# Searching crystals that contain titanium for a target formation energy

Goal: find among 12 crystals that contain titanium one with a formation energy of -1.4431 eV/atom within 0.0400 eV/atom. Candidates are calculated one after another using PBE+D3(BJ) in GPAW 26.7.0.

For each candidate, the mean nearest-neighbour distance is already known from earlier calculations. The values are:

```
candidate,structure,mean nearest-neighbour distance (Å)
Ti2Pt3Se9S,P3m1,2.52
ZrTiN2Cl2,P2/m,2.23
ZrTiI2N2,Pmm2,2.34
TiPtSn2S8,P2/m,2.45
TiSn2S6,C2/m,2.50
Ti2CO2,I-4m2,1.88
TiSe2,CdI2 type,2.54
TiVWMoS8,Pmm2,2.38
TiS2,CdI2 type,2.41
HfTiTe2Se2,P2/m,2.66
Ti3AgSe6,P-3m1,2.58
TiSn2Se2S4,Cm,2.52
```

Guide for this search: among crystals that contain titanium, those with a larger mean nearest-neighbour distance mostly have a higher formation energy. This comes from earlier results. The search starts with TiVWMoS8, which gives -1.0218 eV/atom. The result is above the target. ZrTiN2Cl2 has a smaller mean nearest-neighbour distance (2.23 Å) and is tried next. It gives -1.7609 eV/atom. The two latest results on a straight line point to a mean nearest-neighbour distance near 2.29 Å. Of the remaining crystals, ZrTiI2N2 is closest, with 2.34 Å. It gives -1.4502 eV/atom. This is the crystal that was looked for. The search ends here.